The mean nearest-neighbour distance of Zn2Si2Te3S3 (C2/m) is to reach 2.4333 Å, within 0.0007 Å, by a suitable choice of shear strain between [001] and [010]. Calculations with PBE in VASP find it. We may compute the crystal at 0, +1.5, +3 and +4.5 % and at no other setting.

Run 1, at 0 %, gives 2.4416 Å. Too high already at the end setting: this leaves only the settings on one side. Trying +1.5 % next gives 2.4376 Å. The last two runs, joined by a straight line, meet the target at about +3.1 %. At +3 %, the nearest setting, the result is 2.4333 Å. This lies within the tolerance, so the search ends after three runs.